Target: a band gap of 1.49 eV within 0.06 eV, among 11 crystals that contain indium. Each candidate is calculated in turn with PBE in GPAW. Geometries come from a prior relaxation with PBEsol. Already known for all candidates is the mean atomic mass:

| candidate | mean atomic mass (u) |
|---|---|
| MgGaInO4 (R3m) | 39.0 |
| InCuO2 (R-3m) | 52.6 |
| NbInPb2O6 (P4/mmm) | 71.8 |
| Al3InSbAs3 (Cm) | 67.8 |
| MgGaInSnN4 (Pm) | 47.9 |
| InP (wurtzite) | 72.9 |
| Al7InN8 (P3m1) | 26.0 |
| NbInGe2O6 (P4/mmm) | 44.9 |
| InBAsP (Pmm2) | 57.9 |
| GaIn5As3N3 (Cm) | 75.9 |
| Ga3In3Sb3As2P (Pm) | 91.6 |

The choice is guided by earlier results for crystals that contain indium: where the mean atomic mass is higher, the band gap is mostly smaller.

1. The first candidate is NbInPb2O6, with a band gap of 0.92 eV.
2. Too low, hence a lower mean atomic mass. InBAsP, at 57.9 u, gives 0.00 eV.
3. InBAsP moved the result away from the target, so the mean atomic mass is not the only factor. The search continues. Since the value is too low, the search moves to a lower mean atomic mass: Al7InN8 (26.0 u), giving 1.46 eV.

The value falls inside the tolerance, so the search stops with this crystal.